Finding the thickness of a film with (001) faces at which MgO (rock salt) reaches the wanted electron affinity

To see where the electron affinity of MgO (rock salt) comes to 1.085 eV within 0.020 eV, I varied the thickness of a film with (001) faces and calculated each case with PBE+D3 in SIESTA. Runs are possible only at 4.2, 8.4, 12.6 and 16.8 Å.

Starting at 4.2 Å, I got a value of 1.479 eV. The value from my first run was too high, and that run had used the last setting available in that direction. That left one side only, so I tried 12.6 Å and got 1.137 eV.

Still not far enough, so I pushed on to 16.8 Å, which gave 1.090 eV. This meets the target of 1.085 eV within the tolerance, and I ended the search after three runs.